A target mean nearest-neighbour distance of 2.4326 Å for SiGe (P3m1), within 0.0008 Å, is approached by varying the biaxial strain in the (0001) plane, with each run computed using LAK in VASP. Only the settings 0, +1.2, +2.4 and +3.6 % were accessible to the calculations.

The first run, at 0 %, gives 2.4223 Å.
Because stretching a crystal usually moves its atoms apart and the current value was too low, +2.4 % was chosen for the next run, giving 2.4370 Å.
From a straight line through the two most recent results, the target is expected at about +1.7 %. At +1.2 %, the nearest available setting, 2.4331 Å is obtained.
The result falls within the tolerance, and the search was terminated at this point.